## Matching a wanted density within crystals of space group P2/m that contain carbon

I searched 16 crystals of space group P2/m that contain carbon for a density of 7.36 g/cm³, allowing 0.40 g/cm³ either way, calculating one candidate at a time with r2SCAN in VASP 6.6.1.

I already had the mean atomic mass of each candidate. The list follows.

| candidate | mean atomic mass (u) |
|---|---|
| TaNbW2C4 | 86.2 |
| HfTi2MoC4 | 52.3 |
| VWCN | 65.2 |
| HfTa2NbC4 | 85.2 |
| Zr4CN3 | 52.4 |
| CaGa2C2 | 40.7 |
| HfTa2C3 | 96.1 |
| Ti6CN5 | 30.8 |
| Ti8CN3 | 36.4 |
| TiWCN | 64.4 |
| Ti3TaNb2C6 | 48.5 |
| CsKPtC2 | 78.2 |
| Si5C | 25.4 |
| Hf2CN | 95.7 |
| ZrTi2MoC4 | 41.4 |
| Ta2W2CN | 125.9 |

For crystals of space group P2/m that contain carbon, the earlier data suggest a pattern: the mean atomic mass and the density mostly rise together. So when I needed a higher density, I looked at candidates with a higher mean atomic mass.

First I calculated HfTa2NbC4 and got 12.35 g/cm³. Since the result was too high, the next candidate needed a lower mean atomic mass. I chose HfTi2MoC4, with 52.3 u, and got 8.09 g/cm³. From a linear estimate through the last two results, the target lies near a mean atomic mass of 46.7 u. The closest remaining candidate is Ti3TaNb2C6, at 48.5 u. It gave 7.52 g/cm³. The value is close enough to 7.36 g/cm³, so this crystal is the one I wanted, found after three runs.